**Finding the share of W replaced by Nb that gives Ta3W5 (Pmmm) its target density of states near the Fermi level**

Goal: find the share of W replaced by Nb at which the density of states near the Fermi level of Ta3W5 (Pmmm) reaches 1.17 states/eV per atom, within 0.04 states/eV per atom. We run LDA calculations in VASP 6.6.1. The setup allows runs at 0, 20, 60, 80 and 100 % and at no other settings.

The run at 100 % gives 1.34 states/eV per atom. The value from the first run, at an end of the range, is too high. The search therefore continues on the remaining side with 80 %, and the result is 1.20 states/eV per atom. That lies close enough to 1.17 states/eV per atom, and the search ends after two runs.